## Progress on adjusting biaxial strain in the (001) plane to bring the band gap of ZnSe (zinc blende) to a target value

Using PBEsol in ABINIT 10.8.3, we search for the biaxial strain in the (001) plane that brings the band gap of ZnSe (zinc blende) to 1.05 eV, accepting any result within 0.01 eV. We can run the calculation at 0, +1.2, +2.4 and +3.6 %, but not at settings between these values.

The search begins at +3.6 %, with a result of 0.96 eV. The first run already used the setting at the end of the range, and its value came out too low. Only settings on one side remain, so the next run used +1.2 %, which gave 1.14 eV. The last two runs define a straight line that crosses the target at about +2.4 %. At +2.4 %, the closest setting we can use, the result is 1.05 eV. The value is within the tolerance, and we stopped the search at this point, after three runs in total.